Target for this search: a change in volume per atom of 1.23 %, within 0.20 %, among 12 point defects in crystals that contain oxygen. Candidates are calculated in turn with r2SCAN+rVV10 in the unnamed plane-wave code. From earlier calculations, distance to the site's neighbours is already known for each candidate:

| candidate | crystal structure | defect | mean distance to neighbours (Å) |
|---|---|---|---|
| TaInO4 | P2/c | Zn-doped, cell of 24 atoms | 2.10 |
| In2O3 | R-3c | Si-doped, cell of 30 atoms | 1.86 |
| TiSi2O6 | C222 | Ta-doped, cell of 36 atoms | 1.90 |
| La2MgGeO6 | R-3 | Ga-doped, cell of 70 atoms | 1.96 |
| PbO | Pbcm | Ag-doped, cell of 32 atoms | 2.20 |
| LuScAl2O6 | P-3m1 | F-doped, cell of 30 atoms | 1.88 |
| LaGaO3 | R-3c | Al-doped, cell of 40 atoms | 1.91 |
| YVO4 | I4_1/a | Hf-doped, cell of 24 atoms | 1.96 |
| Zn2GaNO2 | Cmc2_1 | Pb-doped, cell of 36 atoms | 2.21 |
| SrO2 | Cmcm | 6.25% Ba | 2.63 |
| SiSn6O8 | F-43m | Li-doped, cell of 30 atoms | 1.87 |
| ThSeO | P4/nmm | Te-doped, cell of 24 atoms | 3.32 |

Among point defects in crystals that contain oxygen, a larger distance to the site's neighbours has mostly gone with a larger change in volume per atom in earlier results, and the choice here follows this.

1. For the first candidate, Li-doped SiSn6O8, the change in volume per atom comes out at −4.22 %.
2. Too low. Next is SrO2 with 6.25% Ba, whose distance to the site's neighbours of 2.63 Å is larger, with a result of 1.26 %.

With this result the crystal that was looked for has been found.